**Which of the films with (11-20) faces has the wanted surface energy**

We look among 12 films with (11-20) faces for one with a surface energy of 1.995 J/m², within 0.040 J/m². Each candidate is calculated separately with EAM in LAMMPS 22 Jul 2025. The table below lists the mean nearest-neighbour distance for each candidate, taken from earlier calculations.

| candidate | crystal structure | film | mean nearest-neighbour distance (Å) |
|---|---|---|---|
| NiPd(11-20) | WC type | 8.0 Å | 2.536 |
| AlAg(11-20) | WC type | 7.3 Å | 2.757 |
| AgAu(11-20) | WC type | 4.4 Å | 2.704 |
| FePd(11-20) | R-3m | 5.3 Å | 2.559 |
| Al5Ni2(11-20) | R-3m | 4.3 Å | 2.535 |
| CoCuAg(11-20) | P3m1 | 4.0 Å | 2.506 |
| FeCo(11-20) | R-3m | 8.9 Å | 2.470 |
| AlCoNi(11-20) | P3m1 | 6.5 Å | 2.445 |
| AlNi(11-20) | R-3m | 5.4 Å | 2.473 |
| AuPd(11-20) | R-3m | 7.0 Å | 2.701 |
| Al2CuAg(11-20) | R3m | 5.8 Å | 2.630 |
| Al6Ni(11-20) | R-3m | 7.1 Å | 2.684 |

Among films with (11-20) faces, a larger mean nearest-neighbour distance has so far mostly gone with a lower surface energy. This guides the choice of the next candidate. The first candidate is FePd(11-20), and its surface energy comes out as 1.817 J/m². The result is below target, so CoCuAg(11-20), with a smaller mean nearest-neighbour distance of 2.506 Å, is next. It gives 1.504 J/m². Here the trend breaks down: CoCuAg(11-20) ends up further from the target. We keep in mind that the mean nearest-neighbour distance is only a rough guide and continue. As the value falls short of the target, the next candidate is chosen with a smaller mean nearest-neighbour distance. This is FeCo(11-20) (2.470 Å), which yields 2.015 J/m². That makes it the crystal we set out to find.